The question is which pressure brings the maximum zone-centre phonon frequency without LO shift of AlB2SbP2 (P3m1) to 740.5 cm⁻¹, within 4.0 cm⁻¹. Calculations with PET-OMat-S+D3(BJ) in UPET 0.3.1 answer it. The set of possible settings is limited to 0, 2.5, 5 and 10 GPa.

The first run, at 0 GPa, gives 721.6 cm⁻¹. The first setting lay at the edge of the range. The resulting value was too low. The search could only continue in one direction. It continued with 5 GPa. The value there is 762.7 cm⁻¹. A straight line through the last two results points to roughly 2.3 GPa. The next run uses 2.5 GPa, the nearest setting. It yields 742.7 cm⁻¹. This is close enough to 740.5 cm⁻¹. The search is complete.